## Net spin moment per atom among films that contain iron

The aim is to identify, among 11 films that contain iron, a crystal whose net spin moment per atom is 1.88 μB within 0.06 μB. Calculations with r2SCAN in the unnamed code are performed on one candidate at a time. Structural relaxation preceded these calculations and was performed with PBE. Earlier calculations provide the density of states near the Fermi level of each candidate, as listed in the following table.

```
candidate        crystal structure                     film  DOS within 0.2 eV of the Fermi level (states/eV per atom)
AlFeCo2(110)                     –   8 Å, Al at the surface                                                       0.31
FeNi6Pt(111)                     –   8 Å, Fe at the surface                                                       0.76
Hf2Fe3Co5(110)                   –  10 Å, Hf at the surface                                                       0.38
Fe7Co2C3(100)                    –   8 Å, Co at the surface                                                       0.59
Fe5Ni4Pt(110)                 Pmmm                    4.2 Å                                                       0.92
Fe3CoNiPt(010)                Amm2                    5.6 Å                                                       0.84
Fe7Os2C3(100)                    –   8 Å, Os at the surface                                                       0.69
TiFeB2(110)                 Pmn2_1                    8.0 Å                                                       0.44
FeMoAs2(100)                Pmn2_1                   10.0 Å                                                       0.53
FeNi(001)                        –   9 Å, Fe at the surface                                                       0.80
Fe3Ni2Sb10(001)                  –   8 Å, Ni at the surface                                                       0.70
```

Prior results for films that contain iron suggest that the net spin moment per atom is mostly larger where the density of states near the Fermi level is higher, and the search makes use of this relation. The first calculation concerns Fe7Co2C3(100) and yields a net spin moment per atom of 1.67 μB. This result is too low, so a crystal with a higher density of states near the Fermi level is taken next: Fe7Os2C3(100), whose density of states near the Fermi level is 0.69 states/eV per atom. It gives 1.55 μB. Against the expectation from the rule of thumb, Fe7Os2C3(100) gives a value further from the target. The density of states near the Fermi level is therefore not the sole factor, and the search proceeds. Since the value falls short of the target, the search turns to a crystal with a higher density of states near the Fermi level, namely Fe3CoNiPt(010) (0.84 states/eV per atom). The result is 2.05 μB. According to a straight line through the two most recent results, the target corresponds to a density of states near the Fermi level of about 0.79 states/eV per atom. The candidate closest to this value is FeNi(001), with 0.80 states/eV per atom, and it produces 1.86 μB. Accordingly, this is the crystal sought, and no further candidates need to be examined.